# SrRuO3 (I4/mcm): setting the volume per atom by biaxial strain in the (100) plane

Calculations with PBE, run in VASP 6.6.1, are used to find the biaxial strain in the (100) plane at which SrRuO3 (I4/mcm) has a volume per atom of 12.10 Å³ to within 0.02 Å³. Runs can be performed only at -2.4, -1.6, -0.8 and 0 %.

Starting at 0 % gives 12.42 Å³.

The value so far is too high. Since stretching a crystal usually gives it more volume, the next setting is −1.6 %, which gives 12.21 Å³.

Drawing a straight line through the last two results gives about −2.44 %, so the next run is at −2.4 %, the nearest setting. It gives 12.11 Å³.

The result is close enough to the target, and no further runs are needed.